Matching a wanted mean nearest-neighbour distance for MoSb2 (Pnnm) by adjusting the biaxial strain in the (001) plane

We want the biaxial strain in the (001) plane at which MoSb2 (Pnnm) has a mean nearest-neighbour distance of 2.742 Å, to within 0.003 Å. The runs use PBEsol in VASP 6.6.1. The available settings are -1.6, -0.8, 0, +0.8 and +1.6 %. There are no runs at any other setting.

At 0 %, the result is 2.693 Å.

The value so far is too low. Since stretching a crystal usually moves its atoms apart, the next setting to try is +1.6 %, on the side that this points to. It gives 2.743 Å.

That is within the tolerance, so the search stops here.